This search aims to find the biaxial strain in the (0001) plane at which Ir (hcp) attains a volume per atom of 14.70 Å³, to within 0.03 Å³, using r2SCAN calculations in VASP. Because the runs could be performed only at -2, -1, 0, +1 and +2 %, the search for the wanted value is restricted to these settings.

We begin at 0 %, which yields 14.36 Å³. The value so far was too low. Because stretching a crystal usually gives it more volume, the next run used +1 %, which gave 14.53 Å³.

Drawing a straight line through the last two results places the target near +2.0 %. The run at +2 %, the nearest possible setting, gives 14.72 Å³. This meets the target of 14.70 Å³ within the tolerance, and the search stops.